### Which pressure brings the volume per atom of Al2Ga2Se3S (P3m1) to a set value?

For Al2Ga2Se3S (P3m1), find the pressure that gives a volume per atom of 22.025 Å³, to within 0.100 Å³. You compute each setting with LDA in VASP 6.6.1. Only the settings 0, 1.5, 3 and 6 GPa are available for runs.

Run one uses 3 GPa and returns 21.373 Å³. So far the result is too low. We know that pressure lowers the volume per atom. This tells us which side to search, and the next run uses 0 GPa, which gives 22.959 Å³.

A linear estimate from the last two runs points to about 1.8 GPa. You take the closest setting, 1.5 GPa, and get 22.026 Å³. The value is within the tolerance, and the search ends after three runs.